**The linear thermal expansion coefficient at 300 K of crystals of space group I4/mmm compared with a target value**

Among 12 crystals of space group I4/mmm, the question is which has a linear thermal expansion coefficient at 300 K of 6 ×10⁻⁶/K, within 1 ×10⁻⁶/K. To answer it, candidates are calculated in turn with PBEsol in VASP. The following table collects the shear modulus of the candidates from earlier calculations.

```
candidate  shear modulus (GPa)
HfAu2                    39.51
ZrTi2C3                 175.60
HfAl3                    89.56
BaFe2P2                  62.58
Sc3GaN4                 145.41
Au2Sn                    23.92
K2HgO2                   15.75
BaRh2P2                  53.52
SrNi2Ge2                 40.60
LaCo2Si2                 79.31
CaRu2Ge2                 52.07
CaPd2P2                  52.59
```

Earlier data on crystals of space group I4/mmm show a tendency that helps here. Those with a higher shear modulus mostly have a smaller linear thermal expansion coefficient at 300 K, and the next candidate is chosen accordingly.

1. We begin with SrNi2Ge2. Its linear thermal expansion coefficient at 300 K comes out as 18 ×10⁻⁶/K.
2. Because this is too high, we try HfAl3, which has a higher shear modulus (89.56 GPa), and obtain 10 ×10⁻⁶/K.
3. The value is too high. A higher shear modulus should help, so Sc3GaN4 (145.41 GPa) is next. Its result is 12 ×10⁻⁶/K.
4. The result for Sc3GaN4 moved away from the target, against the rule of thumb, so the shear modulus is not all that counts. The search continues. Since the result lies above the target, we turn to a crystal with a higher shear modulus. This is ZrTi2C3, at 175.60 GPa, and it gives 6 ×10⁻⁶/K.

With this result the search is complete, and this is the crystal that was looked for.